The density of states near the Fermi level is calculated with WC in GPAW 26.7.0 for one candidate at a time, until one of 12 crystals that contain tantalum gives 1.141 states/eV per atom within 0.030 states/eV per atom. Relaxation of the crystal structures had been carried out with PBE in advance. Each candidate is listed below together with its known mean atomic mass.

```json
[
  {"candidate": "Ta3AgW4", "structure": "Pm", "mean atomic mass (u)": 173},
  {"candidate": "TaGe", "structure": "I4_1md", "mean atomic mass (u)": 127},
  {"candidate": "Ba2TaBiO6", "structure": "P4/mmm", "mean atomic mass (u)": 76},
  {"candidate": "HfTi2TaSi4", "structure": "Pmmm", "mean atomic mass (u)": 71},
  {"candidate": "TaMoN2", "structure": "P-6m2", "mean atomic mass (u)": 76},
  {"candidate": "Sc2TaBiN4", "structure": "P-6m2", "mean atomic mass (u)": 67},
  {"candidate": "TaSiC2", "structure": "P3m1", "mean atomic mass (u)": 58},
  {"candidate": "Ta6SnPb", "structure": "Pm-3", "mean atomic mass (u)": 176},
  {"candidate": "TaWN2", "structure": "Imm2", "mean atomic mass (u)": 98},
  {"candidate": "TaSi", "structure": "I-4m2", "mean atomic mass (u)": 105},
  {"candidate": "TaNbC2", "structure": "P-6m2", "mean atomic mass (u)": 74},
  {"candidate": "ZrTaC2", "structure": "Pmm2", "mean atomic mass (u)": 74}
]
```

The choice is guided by a trend seen in earlier results for crystals that contain tantalum: the mean atomic mass and the density of states near the Fermi level mostly rise together.

A density of states near the Fermi level of 0.434 states/eV per atom is obtained for TaNbC2, the first candidate. This is too low, so a crystal with a higher mean atomic mass is taken next: Ta3AgW4, with 173 u. It gives 0.721 states/eV per atom. The result is too low. Ta6SnPb, whose mean atomic mass is higher at 176 u, follows and gives 1.139 states/eV per atom. With three runs made in total, this crystal is identified as the one sought.